Task: find the biaxial strain in the (001) plane that gave IrTe2 (C2/m) a mean nearest-neighbour distance of 2.668 Å, to within 0.002 Å. The calculations were done with PET-MAD-S 1.6 in UPET. The available settings were -1, 0, +1 and +2 %, and no calculations were made between or beyond them.

At +1 %, the first calculation gave 2.655 Å.

Given a value that was too low, and given that stretching a crystal usually moves its atoms apart, the search moved to +2 %. The calculation returned 2.667 Å.

The result was close enough to 2.668 Å, within the tolerance, and the search stopped here.